Finding the biaxial strain in the (0001) plane that gives ZrS2 (CdI2 type) a target band gap

This workflow looks for the biaxial strain in the (0001) plane that brings the band gap of ZrS2 (CdI2 type) to 0.837 eV, with a tolerance of 0.007 eV. The calculations use r2SCAN in Quantum ESPRESSO. The crystal structures used here were relaxed beforehand with PBE+D3(BJ). Calculations are possible at -2.25, -1.5, -0.75 and 0 %. Settings in between these values are not covered.

Starting at 0 %, the calculation returns 0.986 eV.

With the first run at the edge of the available settings already too high, the search can only continue in one direction. It proceeds to -0.75 %, where the result is 0.941 eV.

A linear estimate from the last two results places the target near -2.48 %. The next run is therefore at -2.25 %, the closest setting available, and it gives 0.841 eV.

The target of 0.837 eV is reached at -2.25 %, where the result is 0.841 eV.